Finding the biaxial strain in the (0001) plane that gives AlInAsP (P3m1) the wanted phonon-limited hole mobility at 300 K in the strained plane

At which biaxial strain in the (0001) plane does AlInAsP (P3m1) have a phonon-limited hole mobility at 300 K in the strained plane of 258 cm²/(V s)? We accept a deviation of 5 cm²/(V s). The calculations use PBEsol in Quantum ESPRESSO. Mobilities combine HSE06 bands (VASP) with GGA electron–phonon couplings (Quantum ESPRESSO). You can run the calculation at -0.75, 0, +0.75 and +1.5 %, but at no other setting.

We start at 0 %. The result is 229 cm²/(V s). Too low. With only one run, the direction is unknown. So we try +0.75 % next and get 190 cm²/(V s). We draw a straight line through the last two results. It meets the target at about -0.56 %. We run at -0.75 %, the closest setting we have, and get 255 cm²/(V s). This is close enough to 258 cm²/(V s). We stop after three runs.

Here are all the runs, listed in the order in which they were done.

```
strain (%)  phonon-limited hole mobility at 300 K in the strained plane (cm²/(V s))
0                                                                               229
0.75                                                                            190
-0.75                                                                           255
```